Exercise: at which biaxial strain in the (0001) plane does the density of AlInCu2O4 (P-3m1) reach 5.95 g/cm³, within 0.01 g/cm³? We answer this with PBEsol calculations in VASP. Consider only -2.4, -1.6, -0.8 and 0 %, since runs at any other setting are not possible here.

Start with 0 %. The result is 5.87 g/cm³. With the value too low, the next setting is chosen on the side indicated by the fact that stretching a crystal usually lowers its density. This is -0.8 %, and the result is 5.95 g/cm³. The tolerance is satisfied, and the search is complete.